**Searching crystals that contain hafnium for a target Young's modulus**

This section searches 12 crystals that contain hafnium for a Young's modulus of 373 GPa within 9 GPa. Each candidate is calculated in turn with PET-OMat-S in UPET.

Previous calculations already determine the formation energy for every candidate, which the table summarises.

```
candidate,formation energy (eV/atom)
ZrHfN2 (P4/nmm),-1.814
HfVWC2 (R3m),-0.451
HfSnC2 (P3m1),0.183
ZrHfFe4 (P-6m2),-0.286
Sc2Hf2Cu3Ag (I4mm),-0.148
HfMn3Fe3Si5Ge (P1),-0.452
HfAlC2 (P-6m2),-0.097
HfCrN2 (P-3m1),-0.928
Hf2CoPd3Si4 (P-4m2),-0.693
ZrHf2CN2 (C2),-1.584
HfTi2CrN4 (P2/m),-1.422
Hf2TiNbSi4 (Pmmm),-0.430
```

Among crystals that contain hafnium, a higher formation energy mostly goes with a lower Young's modulus, according to earlier results. The search uses this to pick the next candidate.

Our first calculation, for HfTi2CrN4, gives a Young's modulus of 348 GPa.

Since the result is too low, the next candidate has a lower formation energy. We choose ZrHf2CN2 (-1.584 eV/atom) and obtain 375 GPa.

This crystal meets the target of 373 GPa, and the search stops.